## Finding the strain along the line at right angles to a shortest lattice vector under uniaxial stress that gives Ga4SeS3 (single layer) the wanted effective electron mass

Goal: find the strain along the line at right angles to a shortest lattice vector under uniaxial stress at which the effective electron mass of Ga4SeS3 (single layer) is 0.29 mₑ, give or take 0.01 mₑ. The calculations are done with r2SCAN+D3(BJ) in GPAW. The available settings are -1.6, -0.8, 0, +0.8 and +1.6 %, and no others can be run.

Our first run is at 0 %, with a result of 0.24 mₑ. That is too low, and from one run we cannot tell which way to go, so the second run is at -1.6 %. It gives 0.36 mₑ. A linear estimate based on the last two runs lands at about -0.67 %. The run at the nearest setting, -0.8 %, gives 0.30 mₑ. This falls inside the tolerance, so the search is finished.